# Locating a given band gap among crystals of space group Pm

Calculations with HSE06@PBE in GPAW are used to find, among 13 crystals of space group Pm, one whose band gap equals 1.431 eV within 0.030 eV. One candidate is calculated at a time. All calculations start from structures previously relaxed with r2SCAN+D3(BJ).

The mean atomic mass, known for all candidates, is given in the table below.

| candidate | mean atomic mass (u) |
|---|---|
| Ga3In5Se5S3 | 80 |
| W4TeSe3S4 | 102 |
| ZrHfSn2S8 | 64 |
| Ga8Te3Se3S2 | 78 |
| W2Mo2Te5S3 | 108 |
| Bi2Sb2Te5Se | 138 |
| W2Mo2Se7S | 95 |
| Sn2SeS3 | 69 |
| Zr4Se7S | 79 |
| Sn4Se7S | 88 |
| SnSeS | 77 |
| Ga8Se7S | 71 |
| ZrHf3Se3S5 | 85 |

For crystals of space group Pm, earlier results indicate that mean atomic mass and band gap mostly move in opposite directions. Candidates with a higher mean atomic mass are therefore expected to have a smaller band gap. For Sn4Se7S, the first crystal calculated, the band gap is 1.297 eV. This result is too low. A crystal with a lower mean atomic mass is therefore next. This is Ga3In5Se5S3, with a mean atomic mass of 80 u. It gives 1.381 eV. A linear estimate from the last two results places the target near a mean atomic mass of 75 u. The closest remaining candidate is SnSeS, at 77 u, which yields 1.419 eV. This crystal is the one that was sought, and the search ends here.